We ask which of 16 films with (100) faces has an ionisation energy of 5.09 eV, within 0.10 eV. The ionisation energy is calculated with r2SCAN+D3(BJ) in the unnamed plane-wave code, one candidate at a time.

Earlier calculations give the band gap of each candidate, as listed in the following table.

```
candidate,crystal structure,film,band gap (eV)
Ga2O3(100),Pbcn,7.4 Å,3.131
Sc4Se2SO3(100),C2,4.4 Å,2.148
ThGeO4(100),I4_1/amd,10.9 Å,4.384
ZnCd2Se2S(100),I-4m2,4.2 Å,2.348
Al2GaInN4(100),I-4,11.3 Å,0.625
ZnO(100),P4_2/mnm,11.0 Å,1.412
Zn2GeSnAs4(100),I-4,8.6 Å,0.293
Zn4CdTe4Se(100),Imm2,6.4 Å,2.009
KLaHf2O6(100),I-42m,5.7 Å,4.180
Ba2HfSe4(100),I4/mmm,12.8 Å,0.998
AlGa2P3(100),Imm2,11.7 Å,1.467
ScZrTaO6(100),P4_2nm,7.2 Å,3.866
AlGa4P5(100),Imm2,7.8 Å,1.549
SiC(100),C2/m,19.9 Å,0.692
ZrTiO4(100),Pmma,5.8 Å,2.651
SrO2(100),Cmcm,10.3 Å,3.017
```

For films with (100) faces, earlier results indicate that the ionisation energy is mostly higher where the band gap is larger. This relation helps in choosing which candidate to try.

The search starts with ZnCd2Se2S(100), whose ionisation energy is found to be 5.91 eV. As the value is too high, the next candidate should have a smaller band gap. For ZnO(100), with 1.412 eV, the calculation gives 5.77 eV. Being above the target, this result leads us to Al2GaInN4(100), which has a smaller band gap of 0.625 eV. The calculation returns 5.05 eV. That crystal meets the target within the tolerance, so the search concludes here, having taken three runs.